For SiGe (Cm), the share of Ge replaced by Bi is sought at which the lattice parameter b comes to 3.9775 Å within 0.0030 Å. The runs use PET-MAD-S 1.6 in UPET 0.3.1. Calculations are available only at the following settings: 0, 4, 6.67 and 10 %.

A first run is made at 0 %. It gives 3.9268 Å. Since the first run sat at the edge of the available settings and fell short, the next run uses 4 % from the remaining side. The result is 3.9465 Å. Drawing a straight line through the last two results puts the target near 10.3 %. At 10 %, the nearest setting, the value is 3.9770 Å. The value falls inside the tolerance around the target, 3.9775 Å, and the search ends.

The table lists each of these runs in sequence.

```
share replaced (%)	b (Å)
0	3.9268
4	3.9465
10	3.9770
```